At what share of Cd replaced by Mg does the band gap of CdHgS2 (R3m) come to 1.30 eV (within 0.03 eV)? To find out, we ran HSE06@PBE calculations in GPAW. The crystal structures had been relaxed with r2SCAN before these calculations. The available settings are 0, 33.3, 66.7 and 100 %, and no others can be run.

At 0 %, the first calculation gives 1.07 eV. With the first run at one end of the range and its value too low, the remaining choices all lie on one side. Running 66.7 % gives 1.53 eV. The last two runs, joined by a straight line, point to about 33 %. So we take 33.3 %, the closest available setting, which gives 1.32 eV. This is close enough to 1.30 eV: 33.3 % gives 1.32 eV. That makes three runs altogether.